# Screening of crystals of four elements by longitudinal speed of sound

Target for this search: a longitudinal speed of sound of 3.700 km/s, within 0.040 km/s, among 11 crystals of four elements. The candidates are calculated one by one with PET-OMAD-S in UPET.

For each candidate, the mean nearest-neighbour distance is available from earlier work and is summarised here.

| candidate | structure | mean nearest-neighbour distance (Å) |
|---|---|---|
| ZnBeHgTe3 | P3m1 | 2.564 |
| In6Sb3AsP2 | P31m | 2.635 |
| AlIn2As2P | I-4m2 | 2.511 |
| AlGaBiAs | P3m1 | 2.557 |
| Lu2Pt2BiSb | R3m | 2.797 |
| AlGaIn2Sb4 | Cm | 2.698 |
| Ga8Bi2SbP5 | R3m | 2.413 |
| Mg4Cu4Sn3Sb | P-43m | 2.662 |
| GaIn3As3N | Pmm2 | 2.415 |
| HfMoCN | P-3m1 | 2.224 |
| CaGaSnH | P3m1 | 2.146 |

Among crystals of four elements, a larger mean nearest-neighbour distance has in earlier results mostly gone with a lower longitudinal speed of sound, and the selection is made accordingly. The search began with GaIn3As3N. Its longitudinal speed of sound came out as 4.310 km/s. The value lies above the target. The next calculation was for AlGaBiAs, which has a larger mean nearest-neighbour distance (2.557 Å), and the result was 3.713 km/s. The result matches the target of 3.700 km/s, so this is the crystal that was looked for. The search took two runs.